We want the volume per atom of HgTe (zinc blende) to be 27.7 Å³, give or take 0.3 Å³. The setting we change is the share of Hg replaced by Zn. Each run is a PBEsol calculation in VASP. Pick from 0, 25, 50, 75 and 100 %. Those are the only settings we can run.

Our first setting is 0 %. It gives 34.6 Å³. Since the first setting was at the end of the list and gave a value that is too high, the remaining settings all lie on one side. We take 50 %. The result is 31.1 Å³. A straight line through the last two points meets the target at roughly 99 %. So we try 100 % next. The result is 27.9 Å³. That falls within the tolerance. We are done after three runs.